The task is to find, among 11 crystals of space group Pm that contain antimony, one with a mean nearest-neighbour distance of 3.04 Å (within 0.02 Å). Candidates are calculated one by one using PET-OMat-S in UPET. The mean atomic mass of every candidate is already known and listed below.

| candidate | mean atomic mass (u) |
|---|---|
| Al2Ga2SbN3 | 44.6 |
| Li2Sb2Se3S | 65.8 |
| Al3Ga4InSbAs7 | 70.1 |
| In3SbP2 | 88.0 |
| GaGeSnSb3Te8 | 117.7 |
| Li2Sb2SeS3 | 54.1 |
| Al2GaInSb3As | 84.8 |
| GaInSbP | 84.3 |
| Bi3Sb | 187.2 |
| AlGaIn4Sb6 | 107.2 |
| Ga3SbAsP | 72.8 |

Earlier results for crystals of space group Pm that contain antimony show that those with a higher mean atomic mass mostly have a larger mean nearest-neighbour distance. We use this to choose the next candidate.

The first candidate is GaGeSnSb3Te8. Its mean nearest-neighbour distance comes out at 2.94 Å. Since the result is too low, we turn to Bi3Sb, which has a higher mean atomic mass (187.2 u). It gives 3.05 Å. This is the one. No further candidates are needed.